# Target density of HfNiSn (half-Heusler): scan over share of Hf replaced by Ti

Calculations with PET-OMAD-S in UPET 0.3.1 were run for HfNiSn (half-Heusler) to find the share of Hf replaced by Ti giving a density of 9.437 g/cm³, within 0.200 g/cm³. Calculations were possible only at 0, 25, 50, 75 and 100 %, so the search was restricted to these settings.

A first run was made at 75 %. It gave 8.271 g/cm³. This came out too low, but one run alone did not show the direction, so a second run followed at 50 %, giving 9.115 g/cm³. Since the last step had not gone far enough, the next run was at 25 %. The result was 9.927 g/cm³. The results for 25 % and 50 % lay on opposite sides of 9.437 g/cm³, and these two settings are next to each other in the list, so no further setting was left to try. Neither result was within the tolerance. The closest was 50 %, giving 9.115 g/cm³, and a straight-line estimate between them came to about 40 %.